For FeSi (CsCl type), I searched for the thickness of a film with (110) faces that gives a density of states near the Fermi level of 0.32 states/eV per atom within 0.03 states/eV per atom, using PBEsol in VASP. The setting can only take the values 5.8, 9.7, 13.5 and 17.4 Å.

First run, at 5.8 Å: 1.01 states/eV per atom. Too high at the extreme setting means the remaining settings are all on one side. The next run uses 9.7 Å and returns 0.58 states/eV per atom. Continuing in the same direction to 13.5 Å gives 0.40 states/eV per atom. That step went the right way but not far enough, so next is 17.4 Å: 0.33 states/eV per atom. The target was 0.32 states/eV per atom, and this result is within the tolerance, which ends the search.